One candidate at a time, MACE-MPA-0 calculations in MACE give the density of 9 crystals that contain copper, until one reaches 7.676 g/cm³ within 0.200 g/cm³. Each candidate's mean atomic mass is already available, as listed here.

```
candidate       structure  mean atomic mass (u)
Al7CoCu4Ir4          Cmm2                  79.4
Ba2CuO3              Immm                  64.4
ScInCu2O4            P2/m                  43.9
AlCuS2              I-42d                  38.7
Co2Ni3Cu             C2/m                  59.6
AlNi6Cu            P4/mmm                  55.3
NiCuPt       half-Heusler                 105.8
NiCu2            fluorite                  61.9
CoCuPd              P-3m1                  76.3
```

Among crystals that contain copper, a higher mean atomic mass has mostly gone with a higher density in earlier results, and the search uses this.

We begin with Co2Ni3Cu. Its density comes out as 8.885 g/cm³. To lower the result, we choose AlNi6Cu, whose mean atomic mass of 55.3 u is lower. The calculation gives 8.187 g/cm³. The last value is too high. A lower mean atomic mass points to ScInCu2O4, at 43.9 u, which gives 5.287 g/cm³. No crystal meeting the condition was found in three runs. Taken together with the guiding rule, the results narrow the wanted mean atomic mass to the interval between 43.9 u and 55.3 u. The untried candidates all lie outside it, so the search ends. The closest value obtained was 8.187 g/cm³, for AlNi6Cu.